Tuning the volume per atom of WMo (Cmme) by biaxial strain in the (001) plane

Target: a volume per atom of 15.27 Å³ for WMo (Cmme), within 0.03 Å³. The setting varied is biaxial strain in the (001) plane, and the volume per atom is calculated with PBEsol using VASP. Only the following settings can be checked: -1.5, -0.75, 0, +0.75 and +1.5 %.

First, at 0 %: 15.54 Å³. So far the value is too high, and stretching a crystal usually gives it more volume. On that basis -1.5 % is next. Outcome: 15.28 Å³. The result meets the target (15.27 Å³) within tolerance. Search complete.